**Locating the biaxial strain in the (0001) plane at which W2MoN3 (R3) reaches a set density**

Target: a density of 12.259 g/cm³ for W2MoN3 (R3), give or take 0.020 g/cm³. The setting to find is the biaxial strain in the (0001) plane. Calculations are done with PBEsol in Quantum ESPRESSO. The available settings are -1.6, -0.8, 0, +0.8 and +1.6 %. There are no runs at any other setting.

Starting point: 0 %, which gives 12.124 g/cm³. Current value: too low. The physics says that stretching a crystal usually lowers its density, so the next setting is −1.6 %, and it yields 12.374 g/cm³. A straight line through the last two runs reaches the target at about −0.86 %. The nearest available setting is −0.8 %, which gives 12.245 g/cm³. That meets the target of 12.259 g/cm³ within the tolerance, which ends the search.

The table below repeats each run from the text above, in chronological order.

```
strain (%)  density (g/cm³)
0                    12.124
−1.6                 12.374
−0.8                 12.245
```